My aim was to find the biaxial strain in the (10-10) plane for which the strain normal to the plane of Y2MnCrO6 (P-6m2) comes to 2.49 % with an accuracy of 0.30 %. I did this with MACE-MPA-0 in MACE 0.3.16. Only -2.4, -1.2, +1.2 and +2.4 % could be used as settings in my runs.

The first calculation was at -1.2 %, and the result was 1.28 %. The value so far was too low. Since a crystal that is stretched in a plane usually gets thinner across it, I moved to -2.4 %, which gave 2.57 %. The result is within the tolerance, which ended the search after two runs.